We want the pressure at which CaCN2 (R-3m) has a density of 2.285 g/cm³, give or take 0.020 g/cm³, and find it with r2SCAN in VASP. We can run calculations at 0, 5, 10 and 20 GPa and at no other settings.

At 10 GPa, the first value obtained is 2.555 g/cm³. The current value is too high. It is known that pressure raises the density, so 5 GPa is the sensible next step. The run at 5 GPa gives 2.430 g/cm³. The linear estimate based on the last two results is about -0.8 GPa, so the next run is at 0 GPa, the nearest available setting. It gives 2.283 g/cm³. This meets the target of 2.285 g/cm³ within the tolerance, so no further runs are needed.